### Finding the pressure that gives TaVN2 (P3m1) a target volume per atom

Target: a volume per atom of 11.822 Å³ for TaVN2 (P3m1), give or take 0.010 Å³. The setting to find is the pressure. Calculations are done with PBE in CP2K. The available settings are 0, 1.5, 3 and 4.5 GPa. There are no runs at any other setting.

We start at 3 GPa. That gives 11.754 Å³. The value so far is too low. Since pressure lowers the volume per atom, the next setting to try is 1.5 GPa, on the side that this points to. It gives 11.828 Å³. This lies within the tolerance of the target, and the search is done.